This section identifies which of 13 films that contain tungsten has a density of states near the Fermi level of 0.80 states/eV per atom, within 0.02 states/eV per atom. The density of states near the Fermi level is calculated for one candidate at a time with PBEsol in VASP 6.6.1.

From earlier calculations, the candidates have the following values of mean nearest-neighbour distance.

| candidate | crystal structure | film | mean nearest-neighbour distance (Å) |
|---|---|---|---|
| AgW3(111) | Cu3Au type | 9.2 Å | 2.708 |
| WN(11-20) | WC type | 11.4 Å | 2.135 |
| WMo3(110) | P4/mmm | 6.7 Å | 2.652 |
| ReWMo(010) | – | 9 Å, Re at the surface | 2.632 |
| HfWC(11-20) | P3m1 | 6.2 Å | 2.088 |
| WMo2Si6(001) | Immm | 14.4 Å | 2.564 |
| WSnO4(100) | Cmmm | 10.2 Å | 1.944 |
| ReW2(001) | Fmmm | 19.9 Å | 2.672 |
| TaW(010) | Cmmm | 13.7 Å | 2.736 |
| TaWN2(100) | Imm2 | 5.8 Å | 2.090 |
| WMo(110) | CsCl type | 13.3 Å | 2.671 |
| TaWMo(100) | Fmm2 | 4.8 Å | 2.530 |
| WMoSi4(100) | – | 8 Å, Si at the surface | 2.533 |

The choice of candidates rests on a trend seen in earlier results for films that contain tungsten, where a larger mean nearest-neighbour distance mostly comes with a higher density of states near the Fermi level.

1. The search begins with HfWC(11-20), whose density of states near the Fermi level comes out as 0.64 states/eV per atom.
2. A result below the target calls for a crystal with a larger mean nearest-neighbour distance. The next candidate, WN(11-20) (2.135 Å), gives 0.51 states/eV per atom.
3. Against the expected trend, WN(11-20) gives a result further from the target. The mean nearest-neighbour distance is evidently not the only factor, and the search goes on. As the result falls short of the target, the next candidate has a larger mean nearest-neighbour distance. This is WMoSi4(100), at 2.533 Å, which gives 0.56 states/eV per atom.
4. This is too low, so a crystal with a larger mean nearest-neighbour distance is taken next: TaW(010), whose mean nearest-neighbour distance is 2.736 Å. It gives 0.81 states/eV per atom.

This crystal is therefore the one sought, and the search ends.